We search 10 crystals of three elements for a shear modulus of 75.91 GPa, within 3.00 GPa, calculating one candidate after another with SevenNet-l3i5 in SevenNet 0.13.0.

For each candidate, the mean nearest-neighbour distance is already known from earlier calculations, as listed here.

```
candidate  structure  mean nearest-neighbour distance (Å)
Co12PdIr3      P-6m2                                2.501
MgSnP2          P3m1                                2.519
Mg3ZnF8         Imm2                                2.017
MnAlPb        P4/nmm                                2.629
MnFe2Ni9       P-3m1                                2.474
HfTiN2        P4/mmm                                2.201
VAl3N          Pm-3m                                2.171
Pb7Se2S5        C2/m                                3.011
Hf2NbO6        P-3m1                                2.191
In5BiSb4         R3m                                2.886
```

We can use what is known for crystals of three elements. In earlier results, those with a larger mean nearest-neighbour distance mostly had a lower shear modulus, so that is how we pick.

First up is HfTiN2, which gives 131.92 GPa. Since that is too high, we choose MnAlPb, with a larger mean nearest-neighbour distance of 2.629 Å, and obtain 31.55 GPa. From the last two results, a straight line gives a mean nearest-neighbour distance of about 2.440 Å. Closest among the rest is MnFe2Ni9 at 2.474 Å, which gives 79.71 GPa. Drawing a line through the last two points, the target sits near a mean nearest-neighbour distance of 2.486 Å. Co12PdIr3 comes closest with 2.501 Å and gives 74.62 GPa. The search stops with this crystal, since it is the one we were looking for.